Task: find which of 13 crystals of space group I-42m has a shear modulus of 7.4 GPa, within 0.6 GPa. Shear modulus calculated one candidate at a time with SevenNet-0 in SevenNet.

Known values of formation energy from previous calculations, per candidate:

```
candidate   formation energy (eV/atom)
Li2HgSiTe4                       −0.46
MgZn2CdO4                        −1.64
ZrZnCu2Se4                       −0.62
Al2GaInSb4                       −0.16
Au2HgSiTe4                       −0.14
Zn2InAgS4                        −0.61
Ag2HgGeSe4                       −0.22
Zn2GaAgS4                        −0.65
Ag2HgSiTe4                       −0.13
TiZnCu2Se4                       −0.59
ZnAg2GeS4                        −0.37
Zr3HfS8                          −1.39
Zn2InAgSe4                       −0.56
```

Previous results for crystals of space group I-42m: higher formation energy, mostly lower shear modulus. Used to order the candidates.

Zr3HfS8 first. Result 18.5 GPa.

Too high, so the search moves to a higher formation energy. ZrZnCu2Se4, with −0.62 eV/atom, gives 7.4 GPa.

Accepted as the crystal looked for. Total: two runs.